# The surface energy of films with (010) faces that contain fluorine: a search for a target value

Which crystal should we pick? The candidates are 9 films with (010) faces that contain fluorine. The goal is a surface energy of 0.356 J/m², within 0.010 J/m². We compute the surface energy of each candidate separately, with PBE in GPAW. The table below lists the mean nearest-neighbour distance for each candidate. These values come from earlier calculations.

| candidate | crystal structure | film | mean nearest-neighbour distance (Å) |
|---|---|---|---|
| Al4As3F3(010) | Cm | 7.9 Å | 2.0646 |
| SrMgF4(010) | Cmc2_1 | 22.1 Å | 2.0718 |
| YF3(010) | Pnma | 3.5 Å | 2.1980 |
| CaMgF4(010) | Cmmm | 7.1 Å | 2.0627 |
| CaF2(010) | Pnma | 3.6 Å | 2.2552 |
| PtF4(010) | Fdd2 | 9.6 Å | 1.9020 |
| BaF2(010) | Pnma | 8.2 Å | 2.5848 |
| Cs4NF(010) | C2/m | 9.0 Å | 2.7672 |
| CoNiF4(010) | Cmmm | 13.3 Å | 2.0134 |

We can use a trend seen in films with (010) faces that contain fluorine. Those with a larger mean nearest-neighbour distance mostly have a lower surface energy. First up: CoNiF4(010). We get a surface energy of 0.461 J/m². Too high, so the next pick has a larger mean nearest-neighbour distance. That is YF3(010), at 2.1980 Å, and it comes out at 0.352 J/m². So this is the crystal that matches the target of 0.356 J/m². The search ends.